Target: a volume per atom of 12.70 Å³ for Zr4HfN5 (I4/m), within 0.03 Å³, set by biaxial strain in the (100) plane. Runs use PBE in VASP 6.6.1. The choice of setting is restricted to 0, +1.2, +2.4 and +3.6 %.

The search begins at 0 %, giving 12.05 Å³.

The value so far is too low. Since stretching a crystal usually gives it more volume, the next setting is +1.2 %, which gives 12.25 Å³.

By a straight line through the last two results, the target lies at about +3.9 %. Run at the nearest setting, +3.6 %: 12.69 Å³.

The result is within the tolerance, so the search stops here, after three runs.